The question is at which share of Br replaced by Cl the lattice parameter c of Zn2PBr (P3m1) reaches 6.741 Å, within 0.010 Å, and PET-OMat-S+D3(BJ) calculations in UPET are used to find it. The choice is restricted to 0, 33.3, 66.7 and 100 %, since those are the only settings at which runs can be made.

The first run, at 100 %, gives 6.527 Å. The first run used the setting at the very end of the range, and its result was too low, so the search continued with the settings on the only side left, beginning with 66.7 %. It gave 6.642 Å. Drawing a straight line through the two most recent points puts the target near 38 %, so the next run is at 33.3 %, the closest setting available, and it yields 6.747 Å. That meets the target within the tolerance, so we can stop here.